The aim is to find the pressure at which NaYAg5Ir5 (Cmm2) has a density of 12.554 g/cm³, within 0.040 g/cm³. The density is calculated with MACE-MPA-0 in MACE 0.3.16. Calculations are available only at 0, 3, 6, 9 and 12 GPa.

A first calculation at 12 GPa gives 12.633 g/cm³. The value so far is too high. Since pressure raises the density, the next setting is 9 GPa, which gives 12.413 g/cm³. Since 12.554 g/cm³ falls between the results for the neighbouring settings 9 GPa and 12 GPa, and neither result is within the tolerance, no setting is accepted. The closest is 12 GPa, with 12.633 g/cm³. A straight line through both results meets the target at about 10.9 GPa.